A search is made among 14 crystals that contain calcium for a band gap of 0.814 eV, within 0.100 eV. One candidate at a time is calculated, with PBE in GPAW. A separate r2SCAN relaxation preceded these calculations.

Known in advance for all candidates is the mean atomic mass, given in the following table.

| candidate | structure | mean atomic mass (u) |
|---|---|---|
| CaZrAl2O6 | P4/mmm | 28.1 |
| CaHf2SnO6 | Amm2 | 61.2 |
| CaCN2 | R-3m | 20.0 |
| Ca2OF2 | Cmmm | 26.8 |
| Ca4CCl4 | I4/mmm | 34.9 |
| CaAl2C2 | P-3m1 | 23.6 |
| SrCaTi2O6 | P4mm | 31.9 |
| CaPd2As2 | I4/mmm | 80.6 |
| CaSi | Cmcm | 34.1 |
| SrCa2Ti3O9 | Amm2 | 30.4 |
| CaBe2As2 | P-3m1 | 41.6 |
| Ca4CBr4 | I4/mmm | 54.7 |
| CaZnC2O6 | R-3 | 22.5 |
| CaZn2As2 | P-3m1 | 64.1 |

The choice was guided by earlier results for crystals that contain calcium: where the mean atomic mass is higher, the band gap is mostly smaller.

1. The first candidate is CaZrAl2O6, with a band gap of 1.789 eV.
2. The value lies above the target. A higher mean atomic mass is therefore sought, and CaBe2As2, at 41.6 u, gives 0.639 eV.
3. From a straight line through the two latest results, a mean atomic mass of about 39.5 u is expected to meet the target. Ca4CCl4, with 34.9 u, is nearest among the remaining ones. Result: 0.840 eV.

With this, a crystal matching the target of 0.814 eV is identified. The search ends here.